### Screening crystals of three elements for a target density

We have 11 crystals of three elements. We want one with a density of 6.8 g/cm³, give or take 0.1 g/cm³. Each candidate is calculated in turn, using PBEsol in VASP 6.6.1.

Each candidate's mean atomic mass is known in advance. The table gives it:

```
candidate  structure  mean atomic mass (u)
Al4RuOs         C2/m                 66.54
Ga3AsP2        P-3m1                 57.67
Si4GeSn3       P-43m                 67.64
CaHfNi10      P6/mmm                 67.12
Sr6HfO8        Fm-3m                 55.48
Sb2AsS2         C2/m                 76.51
HfSi5N8          I-4                 30.78
Sc2AlIn5      I4/mmm                 86.37
TiNbO4          R-3m                 34.13
KNO2            Imm2                 21.28
Ag3PSe4       Pmn2_1                 83.81
```

We can use a trend seen in crystals of three elements. Those with a higher mean atomic mass mostly have a higher density.

The first candidate is Sr6HfO8. Its density comes out at 5.4 g/cm³. Since the value is too low, a crystal with a higher mean atomic mass is chosen next. This is Si4GeSn3, with 67.64 u, and it gives 4.4 g/cm³. The value for Si4GeSn3 went the wrong way. A rule of thumb is only a tendency. Clearly the mean atomic mass is not the whole story. We keep searching. To bring the value up, the next candidate has a higher mean atomic mass: Sc2AlIn5 (86.37 u). The result is 6.8 g/cm³. This crystal meets the target, 6.8 g/cm³, and we stop after three runs.